In this part we want to find which of 8 crystals of space group P4/nmm that contain nickel has a transverse speed of sound of 2.429 km/s, within 0.040 km/s. The transverse speed of sound is calculated for one candidate at a time with MACE-MPA-0 in MACE 0.3.16.

For every candidate the mean atomic mass is already known, and we list it here.

```
candidate,mean atomic mass (u)
ZrNiGe2,74
HfNiGe,103
NiPd,83
TiNiGe,60
VNiPt,102
NiRu2,87
Co2Ni,59
Ta2Ni3,108
```

For crystals of space group P4/nmm that contain nickel, a higher mean atomic mass usually goes along with a lower transverse speed of sound, based on earlier results. This helped us choose the next candidate. We started with ZrNiGe2, which gives 3.093 km/s. Since this is too high, the next candidate should have a higher mean atomic mass. We chose NiRu2 (87 u) and got 3.674 km/s. This goes against the rule of thumb: NiRu2 takes us further from the target. Clearly the mean atomic mass does not decide everything, so we continued. With the result too high, the next pick was Ta2Ni3, whose mean atomic mass was higher at 108 u. It gave 2.426 km/s. That is close enough, so this is the one.